Finding the right Fermi velocity among crystals that contain iodine

Among 14 crystals that contain iodine, is there one whose Fermi velocity comes to 3.66 ×10⁵ m/s, within 0.10 ×10⁵ m/s? The Fermi velocity of each candidate is worked out in turn, using PBE in VASP 6.6.1. The mean nearest-neighbour distance of every candidate is known from earlier calculations and is listed here.

```
candidate,mean nearest-neighbour distance (Å)
MgCuPI (Pmm2),2.467
Cd2AsI (R-3m),2.926
Co2PI (P-6m2),2.419
NiAgAsI (R3m),2.596
ZnCuIN (R3m),2.313
Fe2PI (R-3m),2.468
Ni2PI (R-3m),2.440
MnNiPI (P3m1),2.473
Cd2PI (R-3m),2.858
Ni2PI (Cm),2.316
CuPtAsI (P3m1),2.565
Mn2PI (P-6m2),2.614
CoPtAsI (P3m1),2.533
MgCuPI (P4/mmm),2.741
```

The choice is guided by what earlier results show for crystals that contain iodine: those with a larger mean nearest-neighbour distance mostly also have a higher Fermi velocity.

For CuPtAsI, the first crystal calculated, the Fermi velocity is 3.52 ×10⁵ m/s. That is too low, so the next candidate should have a larger mean nearest-neighbour distance: NiAgAsI, with 2.596 Å. It gives 3.71 ×10⁵ m/s. That settles it: this is the crystal that meets the target of 3.66 ×10⁵ m/s.